### Searching crystals of space group P-6 for a chosen bulk modulus

Which of 10 crystals of space group P-6 has a bulk modulus of 165.0 GPa, within 4.0 GPa? To answer this, we calculate the bulk modulus with MACE-MPA-0 in MACE 0.3.16, one candidate at a time.

Each candidate's mean nearest-neighbour distance has been calculated before, and the values are summarised below.

| candidate | mean nearest-neighbour distance (Å) |
|---|---|
| Ta2MoN3 | 2.0478 |
| Hf2Ti3CrN6 | 2.0257 |
| Hf3Co3SiGe2 | 2.5235 |
| HfTa2N3 | 2.0978 |
| Ca3Cu3SbAsP | 2.7494 |
| Zr3Co3SiGe2 | 2.5525 |
| Pt6SiGe2 | 2.4924 |
| Ti3Co3SiGe2 | 2.4225 |
| Ta3Co3SiGe2 | 2.4373 |
| Pd4SiGe | 2.5022 |

For crystals of space group P-6, a larger mean nearest-neighbour distance has mostly gone together with a lower bulk modulus in earlier results. We use this to decide which candidate to try.

First we calculate Pt6SiGe2 and obtain 190.2 GPa.

Too high. Zr3Co3SiGe2, with a larger mean nearest-neighbour distance of 2.5525 Å, comes next. It yields 168.0 GPa.

This matches the target within the tolerance, so this crystal is the one we were looking for.